The electron affinity as a search criterion across films that contain aluminium

We search 11 films that contain aluminium for an electron affinity of 3.714 eV. The tolerance is 0.070 eV. Candidates are calculated one after the other with HSE06 in VASP 6.6.1. The structures come from an earlier relaxation with PBEsol.

Known values of band gap from earlier calculations:

| candidate | crystal structure | film | band gap (eV) |
|---|---|---|---|
| Al2PN(11-20) | R3m | 5.2 Å | 1.66 |
| Al2GaSb3(010) | Imm2 | 13.0 Å | 1.21 |
| Al2CS(11-20) | R3m | 3.4 Å | 2.64 |
| GaAlAs2(11-20) | P3m1 | 6.0 Å | 1.48 |
| Al3SbAs2(100) | Imm2 | 8.3 Å | 1.69 |
| LiAlO2(001) | P4_12_12 | 11.0 Å | 5.50 |
| Al6As5P(010) | Cm | 18.0 Å | 1.61 |
| Al2Ga2InP5(100) | I-4m2 | 5.9 Å | 0.81 |
| LiAlH4(110) | P-43m | 14.2 Å | 4.64 |
| AlAgS2(110) | I-42d | 6.0 Å | 2.76 |
| AlIn2Sb2As(11-20) | P3m1 | 4.4 Å | 1.96 |

Earlier results for films that contain aluminium show that a larger band gap mostly goes with a smaller electron affinity. This guides the choice.

The first candidate is Al2CS(11-20). Its electron affinity comes out at 2.650 eV.

Since the value is too low, we try Al2Ga2InP5(100). Its band gap of 0.81 eV is smaller. The result is 4.880 eV.

The last two results suggest, by a linear estimate, a band gap of about 1.77 eV. Al3SbAs2(100) is closest among those left, at 1.69 eV. It yields 3.965 eV.

A linear estimate from the last two results points to a band gap near 1.93 eV. The closest remaining candidate is AlIn2Sb2As(11-20) (1.96 eV). Its result is 3.439 eV.

We report a negative result. Based on the data and the selection rule, the sought crystal should have a band gap from 1.69 eV to 1.96 eV. The remaining candidates all lie outside this interval. Al3SbAs2(100) came closest, with 3.965 eV.